### Screening of crystals of space group C2/m for a target formation energy

The objective was a formation energy of −2.580 eV/atom, within 0.090 eV/atom, from one of 10 crystals of space group C2/m. Candidates were calculated one after another in MACE with MACE-MPA-0. The mean atomic mass was known for each candidate in advance:

```
candidate   mean atomic mass (u)
Sc3Ga2InN6                  39.4
Al2Ga2SiO8                  26.9
Ni3Bi4                     144.6
ZnGeO3                      37.2
Zr2NbAl9                    43.2
Ga4SiO8                     33.5
Co3Bi2S2                    94.1
Al6Cu                       32.2
KTl2Bi3S6                  105.6
WMo4                       113.5
```

For crystals of space group C2/m, earlier results indicated that the formation energy was mostly higher where the mean atomic mass was higher. The search made use of this. Run one was done for Co3Bi2S2 and gave −0.242 eV/atom. Since the value exceeded the target, Al6Cu was chosen for its lower mean atomic mass of 32.2 u. The result was −0.017 eV/atom. The result for Al6Cu moved away from the target, contrary to the rule of thumb, so the mean atomic mass was not all that counted. The search continued. With the result too high, the search moved to a lower mean atomic mass: Al2Ga2SiO8 (26.9 u), which gave −2.634 eV/atom. The requirement was met, and no further crystals were examined.